**A screen of crystals of space group P3m1 that contain phosphorus for a chosen Debye temperature**

Among 14 crystals of space group P3m1 that contain phosphorus, we look for a Debye temperature of 338 K within 10 K. Candidates are run one after another with MACE-MPA-0 in MACE 0.3.16. For each candidate, the volume per atom from earlier calculations is as follows.

\begin{tabular}{lr}
\hline
candidate & volume per atom (Å³) \\
\hline
In3AsP2 & 27.6 \\
FeMoBiP & 16.7 \\
GaB2As2P & 15.9 \\
GaBP2 & 15.7 \\
Al2Ga3InP6 & 21.8 \\
MnWAsP & 14.2 \\
Al3P2N & 17.2 \\
Al3SbP2 & 23.2 \\
AlGaTlP3 & 22.9 \\
In8Sb3As3P2 & 31.2 \\
MnSnPN & 16.8 \\
FeMoSbP & 15.6 \\
Al3GaPN3 & 12.8 \\
GaIn2P3 & 24.8 \\
\hline
\end{tabular}

Among crystals of space group P3m1 that contain phosphorus, a larger volume per atom has mostly gone with a lower Debye temperature in earlier results, and the search uses this as a guide. The first candidate is Al3P2N, with a Debye temperature of 510 K. Too high. Moving to a larger volume per atom, we try GaIn2P3 (24.8 Å³) and get 304 K. A straight line through the last two results puts the target at a volume per atom of about 23.5 Å³. Of the candidates left, Al3SbP2 comes nearest with 23.2 Å³, and it gives 385 K. Of all the crystals tried in three runs, GaIn2P3 came closest, at 304 K. The results and the rule guiding the search point to a volume per atom between 23.2 Å³ and 24.8 Å³ for the wanted crystal, yet no untried candidate lies in that window, so the search stops without a match.